Determination of the biaxial strain in the (0001) plane that gave B2SbN (P3m1) the wanted Fermi velocity

The task was to find the biaxial strain in the (0001) plane at which the Fermi velocity of B2SbN (P3m1) reached 3.820 ×10⁵ m/s, within 0.080 ×10⁵ m/s. This was determined with PBE calculations in SIESTA. Runs were restricted to -1, 0, +1 and +2 %.

A first calculation at 0 % returned 3.610 ×10⁵ m/s. The first value was below the target. A probe at +2 % was made next and yielded 3.150 ×10⁵ m/s. By linear estimate from the two latest runs, the target lay near −0.9 %. The next run used −1 % and gave 4.012 ×10⁵ m/s. Between the neighbouring settings −1 % and 0 % the result crossed 3.820 ×10⁵ m/s, but no available setting came within the tolerance. The best result was 4.012 ×10⁵ m/s, from −1 %. A linear estimate placed the crossing near −0.5 %.